## Locating a crystal with a set shear modulus among crystals of space group I4mm

Sought: one of 11 crystals of space group I4mm with a shear modulus of 30.55 GPa, within 6.00 GPa. Candidates are calculated one at a time with PBEsol in VASP.

The table gives the mean nearest-neighbour distance of every candidate from earlier calculations.

```
candidate,mean nearest-neighbour distance (Å)
Cs2AgBiI5Br,3.131
Ba2Ca2BiSbS,2.987
Nb2V2Si4As3P,2.529
YCdPt,2.906
YVAl6,2.752
Hf2NbCN2,2.217
MnFeCo,2.414
Y2Sc4InN7,2.220
Ti2NbCN2,2.101
Ti2Al2RhIrRu2,2.598
Zr2NbCN2,2.229
```

For crystals of space group I4mm, earlier results link a larger mean nearest-neighbour distance to a lower shear modulus in most cases. The choice follows this rule. Starting with Ba2Ca2BiSbS gives a shear modulus of 23.88 GPa. The result lies below the target, so YCdPt is tried next, as its mean nearest-neighbour distance is smaller (2.906 Å). It gives 33.85 GPa. That is close enough to the target, and this crystal is the one looked for.